Searching among crystals of space group R3m for a target density

The aim is to find which of 12 crystals of space group R3m has a density of 2.007 g/cm³ within 0.300 g/cm³. Calculations with MACE-MPA-0 in MACE treat the candidates one after the other.

The following table gives the known mean atomic mass of each candidate.

| candidate | mean atomic mass (u) |
|---|---|
| Na2Li2SO | 18 |
| In4SbAsP2 | 90 |
| Ni3PtPb4 | 150 |
| CaSiGe | 47 |
| HfTiWC2 | 87 |
| Ga7Sb3P4 | 70 |
| GaIn3Sb4 | 113 |
| Hg5Te4S | 155 |
| Hg2Pb2SeS3 | 124 |
| AlGa6As3P4 | 57 |
| TaGaC2 | 69 |
| MgCu2O4 | 31 |

The choice follows a trend from earlier results: among crystals of space group R3m, a higher mean atomic mass mostly comes with a higher density.

Our first calculation, for MgCu2O4, gives 4.844 g/cm³.

The value exceeds the target. We therefore choose Na2Li2SO, whose mean atomic mass is lower at 18 u, and obtain 1.868 g/cm³.

The search ends with Na2Li2SO, whose value of 1.868 g/cm³ matches 2.007 g/cm³ within the tolerance.